Locating a desired value of formation energy among crystals that contain sodium

To find which of 10 crystals that contain sodium reaches a formation energy of −0.483 eV/atom to within 0.080 eV/atom, candidates were calculated in turn using PBE as implemented in Quantum ESPRESSO.

The following table lists the candidates with their previously known mean atomic masses.

| candidate | mean atomic mass (u) |
|---|---|
| K2NaNb3Se9 (P3m1) | 72.71 |
| NaLi3C2O6 (C2/m) | 13.65 |
| NaInPCl (P-6m2) | 51.06 |
| NaNbWO6 (R3) | 43.97 |
| Na2VF6 (P-3m1) | 23.43 |
| NaSe2N (Imm2) | 48.73 |
| NaCu2AuHg2I8 (F222) | 125.96 |
| NaInSO (Pmm2) | 46.47 |
| NaBiO3 (R-3) | 55.99 |
| Na2NbAuO4 (P-6m2) | 49.98 |

In earlier results for crystals that contain sodium, the mean atomic mass and the formation energy mostly rise together, and this relation guided which candidate came next.

A calculation for K2NaNb3Se9, the first candidate, yields −0.749 eV/atom. The result lies below the target, and the search moves to a higher mean atomic mass. For NaCu2AuHg2I8 (125.96 u) the calculation yields −0.446 eV/atom. Its result meets the target of −0.483 eV/atom within the tolerance, which identifies it as the crystal sought.